Finding the biaxial strain in the (001) plane at which Li4ZrTiSi2O10 (P4mm) reaches a target in-plane stress

At what biaxial strain in the (001) plane does Li4ZrTiSi2O10 (P4mm) reach an in-plane stress of −4.6 GPa, within 0.6 GPa? Calculations with LAK in VASP can answer that, as follows. Runs can be set up at -2.4, -1.2, +1.2 and +2.4 %, but not at any setting other than these.

At +2.4 % the result is 5.0 GPa. Here it helps to recall that more stretching needs more tensile stress. The value is currently too high, so the next run uses −1.2 % and gives −2.8 GPa.

A straight line through the last two runs reaches the target at about −2.0 %. The nearest available setting is −2.4 %, which gives −5.6 GPa. The neighbouring settings −2.4 % and −1.2 % give results on either side of −4.6 GPa, but both miss the tolerance, and there is nothing in between to try. The better of the two is −2.4 %, with −5.6 GPa. Linear interpolation between them suggests the target would be reached at about −2.0 %.